We searched 9 crystals of space group I4mm that contain platinum for one with a shear modulus of 56 GPa, to within 1 GPa. Candidates were calculated one after the other with EAM in LAMMPS. Earlier calculations give the volume per atom of every candidate. These values are collected in the table below.

| candidate | volume per atom (Å³) |
|---|---|
| Au6Pt6W3Mo | 16.672 |
| AgAu5Pt6 | 16.014 |
| Fe2Co6Ni6PdPt | 11.479 |
| Fe2Co2Ni3Pt | 11.357 |
| Au6Pt6WMo3 | 16.530 |
| CoPdPt | 13.573 |
| Au3Pt3WMo | 16.602 |
| FeNi3Pt | 11.557 |
| CoNiPt | 12.024 |

In earlier results for crystals of space group I4mm that contain platinum, the volume per atom and the shear modulus mostly move in opposite directions, so that a larger volume per atom goes with a lower shear modulus. We use this to pick candidates.

For the first candidate, Fe2Co6Ni6PdPt, the calculation yields a shear modulus of 61 GPa. Too high a value calls for a larger volume per atom. The next candidate is CoNiPt, at 12.024 Å³, and it gives 56 GPa. The search is complete: this is the crystal being looked for.